We seek the pressure at which Ti2Fe4SnC (P4/mmm) has a lattice parameter a of 3.9836 Å, to within 0.0050 Å. The answer comes from revTPSS calculations run in VASP. Runs can be carried out at 0, 4, 8 and 12 GPa, and at no other setting.

Starting at 0 GPa, the calculation returns 3.9973 Å. So far the value is too high. The relevant fact is that pressure usually shortens the lattice parameters. Accordingly, 8 GPa is tried next. Its result is 3.9536 Å. A linear estimate based on the two most recent runs gives about 2.5 GPa. The nearest setting available is 4 GPa, and the result there is 3.9746 Å. The neighbouring settings 0 GPa and 4 GPa bracket the target of 3.9836 Å. Neither result lies within the tolerance. The closer of the two is 4 GPa, with 3.9746 Å. A straight line between the two results reaches the target at about 2.4 GPa.